### Reaching a chosen in-plane stress in Al3As2P (P3m1) by adjusting the biaxial strain in the (10-10) plane

We determine the biaxial strain in the (10-10) plane at which the in-plane stress of Al3As2P (P3m1) reaches −2.6 GPa within 0.2 GPa, using GFN1-xTB calculations in tblite. The accessible settings are limited to -2, -1, +1 and +2 %.

The first run, at +2 %, gives 2.3 GPa. Because more stretching needs more tensile stress, a result that is too high points to +1 % as the next setting. This run gives 1.2 GPa. Following a straight line through the latest pair of runs points to roughly −2.5 %. The calculation at −2 % returns −2.6 GPa. Agreement with the target of −2.6 GPa is within the tolerance, which concludes the search after three runs.